Goal: find the strain along [010] under uniaxial stress that gives TiWSi2 (Pmc2_1) a transverse strain of -0.43 %, to within 0.04 %. Each run is an r2SCAN calculation in VASP. The available settings are -1.5, -0.75, +0.75 and +1.5 %. No other settings can be run.

First run: -1.5 %, giving 0.45 %.

The value so far is too high. Since a crystal that is stretched in one direction usually shrinks across it, the next setting is -0.75 %. It gives 0.23 %.

A linear estimate from the last two runs points to about +1.50 %. We run the nearest setting, +1.5 %, and get -0.44 %.

This lies within the tolerance of the target. The search took three runs.